For FeCo3S8 (R-3), the aim is a strain normal to the plane of -0.64 % within 0.10 %, reached by varying the biaxial strain in the (0001) plane. The runs use PBE in Quantum ESPRESSO 7.5. Runs can be carried out at -2, -1, +1 and +2 %, and at no other setting.

The search begins at -1 %, where the result is 0.67 %. It is known that a crystal that is stretched in a plane usually gets thinner across it. As the result so far is too high, the search moves to +2 %, where the value is -1.32 %.

The last two runs, joined by a straight line, point to roughly +1.0 %. At +1 %, the closest setting that can be used, the result is -0.67 %. This is within the tolerance, and the search ends after three runs.

In the order in which they were performed, the runs are as follows.

```json
[
  {"strain (%)": -1, "normal strain (%)": 0.67},
  {"strain (%)": 2, "normal strain (%)": -1.32},
  {"strain (%)": 1, "normal strain (%)": -0.67}
]
```